### A target volume per atom among crystals that contain zirconium

Using CP2K with PBE, the workflow calculates the volume per atom of 12 crystals that contain zirconium one by one until it finds a value of 16.6 Å³, within 0.2 Å³. Already known for every candidate, the mean atomic mass is given in the following table.

| candidate | structure | mean atomic mass (u) |
|---|---|---|
| Zr2HfTaN4 | P3m1 | 74.74 |
| ZrSiCN | P4/mmm | 36.33 |
| Ba3Zr2HfO9 | Cmmm | 61.13 |
| ZrW3Si4 | Pmm2 | 94.39 |
| Zr2HfIn | Heusler | 118.94 |
| ZrHfO4 | I4_1/a | 55.62 |
| Ba4Zr3HfO12 | Im-3m | 59.67 |
| ZrHfW2Si2 | P-62m | 115.59 |
| ZrTi2TaSi4 | Pm | 60.03 |
| ZrHfW2N4O4 | Cm | 63.12 |
| Zr2NbCN2 | I4mm | 52.56 |
| ZrSiC2 | P6_3mc | 35.83 |

Since, among crystals that contain zirconium, the volume per atom has mostly been larger where the mean atomic mass is higher, the workflow takes this into account when choosing the next candidate.

Starting the search, ZrW3Si4 is calculated first and gives 15.8 Å³. Since the result lies below the target, a crystal with a higher mean atomic mass is taken next: ZrHfW2Si2, at 115.59 u, which gives 16.7 Å³. ZrHfW2Si2 meets the target of 16.6 Å³ with 16.7 Å³, after two runs.